Aim: find the strain along [11-20] under uniaxial stress at which Ru (hcp) has a volume per atom of 13.950 Å³, within 0.020 Å³, using EAM in LAMMPS 22 Jul 2025. Calculations can be done at -1.5, -0.75, 0, +0.75 and +1.5 % and at no other settings.

Starting at −0.75 % gives 13.533 Å³. The value so far is too low. Since stretching a crystal usually gives it more volume, the next run uses +0.75 %, which gives 13.652 Å³. Still short of the target, the search goes further to +1.5 %: 13.945 Å³. The result is within tolerance, which ends the search after three runs.